For Fe6CuSn4 (R-3m), we searched for the pressure at which the volume per atom equals 15.8 Å³ to within 0.1 Å³, using PET-OMat-S as implemented in UPET 0.3.1. The setting can take only the values 0, 5, 10 and 20 GPa, and no other values were available for the calculations.

Starting at 20 GPa, we obtain 13.5 Å³. At this point the value is too low. It is known that pressure lowers the volume per atom. Following this, we chose 10 GPa, which gives 14.5 Å³. A straight line through the last two runs reaches the target at about -3.0 GPa. The nearest available setting is 0 GPa, which gives 15.8 Å³. This is within the tolerance, so the search is complete.